The objective was a volume per atom of 21.4 Å³ (tolerance 0.1 Å³) for AlGa3AsP3 (Cm), adjusted through the biaxial strain in the (010) plane. Runs were done in GPAW 26.7.0 with PBE. The calculations could be set up at -1.5, 0, +1.5 and +3 % and at no other settings.

At 0 %, the initial run yielded 21.8 Å³.
The last result was too high. The next setting, −1.5 %, was chosen on the side indicated by the fact that stretching a crystal usually gives it more volume. It gave 21.4 Å³.
The tolerance was met, and the search ended here.